# The pressure at which P (Cmce) reaches the wanted lattice parameter b

The question was at which pressure the lattice parameter b of P (Cmce) reaches 10.0484 Å, to within 0.0090 Å. I've tried to answer it with LDA calculations in SIESTA 5.4.2. The calculations can only be run at 0, 0.5, 1 and 2 GPa.

The first run, at 0 GPa, gave 10.1405 Å.

So far the value had come out too high. As pressure usually shortens the lattice parameters, the sensible next step was 0.5 GPa, and that run gave 10.0884 Å.

Fitting a straight line to the last two runs points to about 0.88 GPa. The run at 1 GPa, as close to that as the settings allow, gave 10.0437 Å.

That falls within the tolerance, so no further runs were needed.